We search 10 crystals of space group I4/mmm for a mean nearest-neighbour distance of 2.77 Å, allowing 0.03 Å either way. One candidate at a time, the mean nearest-neighbour distance is calculated with SevenNet-0 in SevenNet 0.13.0.

The mean atomic mass of the candidates is already available and is listed here.

| candidate | mean atomic mass (u) |
|---|---|
| ScAl2InAs4 | 64 |
| Ag2Te | 114 |
| BaAl4 | 49 |
| Sr4Ti3O10 | 38 |
| Sr4Hf3O10 | 62 |
| La2Sb | 133 |
| Sr2SnO4 | 51 |
| LaNi2P2 | 64 |
| Ti2W3 | 129 |
| CuAgSn | 97 |

For crystals of space group I4/mmm, earlier results point to a simple trend: the mean atomic mass and the mean nearest-neighbour distance tend to rise together, so a higher mean atomic mass mostly means a larger mean nearest-neighbour distance. That trend guides our choice.

The first candidate is ScAl2InAs4, and its mean nearest-neighbour distance comes out at 2.71 Å. The value lies below the target, so we turn to CuAgSn, whose mean atomic mass of 97 u is higher. It comes out at 2.76 Å. This is the crystal we were looking for.